This section finds the strain along [11-20] under uniaxial stress at which the transverse strain of CaMn2BiSb (P3m1) comes to 0.301 %, within 0.050 %, using calculations with LDA in VASP 6.6.1. Calculations are available only at -1.6, -0.8, +0.8 and +1.6 %.

Starting at +1.6 %, the result is −0.525 %.

The value found up to this point is too low. A crystal that is stretched in one direction usually shrinks across it, so the search moves to +0.8 %, where the result is −0.256 %.

A straight line through the last two runs reaches the target at about −0.86 %. The nearest available setting is −0.8 %, which gives 0.276 %.

This meets the target of 0.301 % within the tolerance, which ends the search.